The question here is at which share of S replaced by Se the lattice parameter a of HfS2 (single layer) reaches 3.5776 Å, within 0.0050 Å. I answered it with LDA calculations in VASP. I could run the calculations only at the following settings: 0, 12.5, 62.5, 75 and 100 %.

The starting point was 75 %, where the value came out as 3.6470 Å. The result lay above the target, and with only one run the direction was unclear. A run at 62.5 % gave 3.6321 Å.

A straight line through the last two runs reaches the target at about 17 %. The nearest available setting is 12.5 %, and it gave 3.5772 Å. This is within the tolerance, so the search ended there after three runs.